**Search over strain along [11-20] under uniaxial stress for a target volume per atom of Zn2SeS (P3m1)**

Goal: the strain along [11-20] under uniaxial stress at which the volume per atom of Zn2SeS (P3m1) reaches 21.808 Å³, within 0.010 Å³. Calculations use PBE in VASP. The available settings are -1.5, -0.75, 0, +0.75 and +1.5 %. No others can be run.

The search starts at +0.75 %, which gives 21.955 Å³. Stretching a crystal usually gives it more volume. The value so far is too high. So 0 % is tried next. It gives 21.884 Å³. The last two points on a straight line give about -0.80 % for the target. The run goes to -0.75 %, the nearest option, and gives 21.811 Å³. This is close enough. The search is complete after three runs.